The question here is at which biaxial strain in the (0001) plane the density of HfSiC2 (R3m) reaches 7.07 g/cm³, within 0.03 g/cm³. I answered it with SCAN calculations in GPAW. Results can be computed for -2.4, -1.2, 0, +1.2 and +2.4 %, but not for any other setting.

At 0 %, the first run gives 7.34 g/cm³. So far the result is too high. Since stretching a crystal usually lowers its density, the next setting should be +1.2 %. The run with +1.2 % gives 7.21 g/cm³. A linear estimate from the last two runs puts the target near +2.5 %. The closest setting I can use is +2.4 %. The result there is 7.09 g/cm³. The target of 7.07 g/cm³ is met within the tolerance. The search took three runs.